The aim was to find which of 10 crystals of space group P4_2/mmc had a mean nearest-neighbour distance of 2.5708 Å, within 0.0300 Å. The mean nearest-neighbour distance was calculated for one candidate at a time with PBE in VASP.

The following table lists the mean atomic mass of each candidate, which was known before any calculation.

\begin{tabular}{lr}
\hline
candidate & mean atomic mass (u) \\
\hline
CuSe & 71.26 \\
ZrH & 46.12 \\
FeO & 35.92 \\
LiZnN & 28.78 \\
NaAgPdH4 & 34.47 \\
NiO & 37.35 \\
BaSrHfNbO6 & 59.23 \\
RbKSeBr6 & 75.88 \\
TiH & 24.44 \\
MnInNi2 & 71.79 \\
\hline
\end{tabular}

Candidates were chosen using a trend seen in earlier results for crystals of space group P4_2/mmc, where a higher mean atomic mass mostly came with a larger mean nearest-neighbour distance.

The first candidate was BaSrHfNbO6, with a mean nearest-neighbour distance of 2.2182 Å. Being too low, this pointed to a crystal with a higher mean atomic mass. The choice was RbKSeBr6, with 75.88 u, and it gave 2.8702 Å. The straight line through the two latest results met the target at a mean atomic mass of about 68.23 u, and CuSe, at 71.26 u, was the nearest candidate left. It gave 2.4336 Å. From the last two results, a straight line pointed to a mean atomic mass of about 72.71 u. The remaining crystal closest to this was MnInNi2, with 71.79 u. Its result was 2.5795 Å. With this, the crystal matching 2.5708 Å had been found, after four runs.